**Matching a desired density within crystals that contain chlorine**

The question is which of 14 crystals that contain chlorine has a density of 2.421 g/cm³, within 0.200 g/cm³. Candidates were calculated one after another with PBE using VASP.

The following table gives the known mean atomic mass of every candidate.

\begin{tabular}{lrr}
\hline
candidate & structure & mean atomic mass (u) \\
\hline
CsCl & rock salt & 84 \\
SiCl5 & F-43m & 34 \\
Tl3ICl2 & Amm2 & 135 \\
CdCl & P4/mmm & 74 \\
PdCl & CsCl type & 71 \\
Zn2Cl & R3m & 55 \\
WCl3F & Pm-3m & 62 \\
Hf4Al3Cl & P-6m2 & 104 \\
Nb2Cl3 & R-3c & 58 \\
TiCl2F & P4/mmm & 34 \\
RuBrCl4 & P-43m & 54 \\
HfH3Cl & P-3m1 & 43 \\
HfCl2F2 & Cmmm & 57 \\
Al4Cl & P6/mmm & 29 \\
\hline
\end{tabular}

Among crystals that contain chlorine, a higher mean atomic mass has been found in earlier results to go mostly with a higher density, and the choice of candidates was guided accordingly. For Al4Cl, the first candidate, the calculation gave 2.109 g/cm³. A crystal with a higher mean atomic mass was needed after this low value, and SiCl5, at 34 u, was calculated, giving 2.596 g/cm³. Since the result corresponds to the target of 2.421 g/cm³, this crystal was taken as the one sought.